**Locating a specified work function among films with (010) faces**

The search covers 12 films with (010) faces and stops at one whose work function is 4.69 eV, within 0.06 eV. Calculations use PBE in Quantum ESPRESSO, one candidate per run. Values of the mean nearest-neighbour distance, known from earlier calculations, are available for every candidate:

```
candidate,crystal structure,film,mean nearest-neighbour distance (Å)
TiIrO4(010),Cmmm,6.5 Å,1.92
TiSi(010),Cmmm,12.5 Å,2.63
Ag2PdO2(010),Immm,9.1 Å,2.16
Ni2Pt(010),P2_1/m,4.0 Å,2.44
ScMnAu4(010),C2/m,5.4 Å,2.77
TiNb2Mo(010),–,"9 Å, Ti at the surface",2.76
W3SiGe5(010),Fmm2,14.1 Å,2.60
Nb2WMo(010),Cmm2,9.2 Å,2.74
HfTiSi2(010),Pmc2_1,10.3 Å,2.52
ZrHfSi2(010),P2_1/m,7.6 Å,2.55
Ti2SiGe(010),C2/m,3.7 Å,2.63
Pt2SiGe(010),P2_1/m,7.3 Å,2.41
```

Earlier results for films with (010) faces show that those with a larger mean nearest-neighbour distance mostly have a smaller work function. The search uses this to choose the next candidate. The first run, for TiSi(010), yields a work function of 3.56 eV. With the value too low, Ag2PdO2(010) follows, with a smaller mean nearest-neighbour distance of 2.16 Å. It yields 5.10 eV. The result lies above the target. Next is Pt2SiGe(010), whose mean nearest-neighbour distance of 2.41 Å is larger, and the calculation gives 4.69 eV. That is within the tolerance, which ends the search with this crystal.